**Tuning the maximum atomic spin moment of CaCoNiGe2 (I-4m2) through the biaxial strain in the (001) plane**

The maximum atomic spin moment of CaCoNiGe2 (I-4m2) should come to 0.91 μB, within 0.01 μB. I searched for the biaxial strain in the (001) plane that does this, using r2SCAN in the unnamed code. We can only run it at -3, -2, -1 and 0 %.

I began with a run at 0 %. It came out at 1.08 μB. The value from the first run was too high, and that run already used an extreme setting. So the search can only go one way. −1 % comes next and gives 1.03 μB.

From the last two runs, a linear estimate gives roughly −3.4 %. So I ran −3 %, the nearest setting. That gave 0.91 μB. This lies within the tolerance of the target. The search took three runs.